The search covers 8 crystals that contain indium, with the goal of a volume per atom of 14.92 Å³ within 0.60 Å³. One candidate at a time is calculated with SevenNet-0, run in SevenNet. The mean atomic mass is already known for each candidate and is listed in the following table.

```
candidate             mean atomic mass (u)
KInIr (half-Heusler)                   115
Sc2Al3InCd3O12 (Cm)                     39
YAl4Ga2InO12 (R3)                       32
In4SbN3 (Pmm2)                          78
NbInPb2O6 (Amm2)                        72
AlInCdO4 (R3m)                          45
AlIn3As2P2 (Cm)                         73
InBN2 (P3m1)                            38
```

Among crystals that contain indium, a higher mean atomic mass has mostly gone together with a larger volume per atom in earlier results, and the search uses this as a guide. For In4SbN3, the first candidate, the result is 19.83 Å³. Since the last result is too high, NbInPb2O6 is chosen next for its lower mean atomic mass of 72 u. The calculation gives 15.28 Å³. This crystal is therefore the one that was looked for, and the search ends here.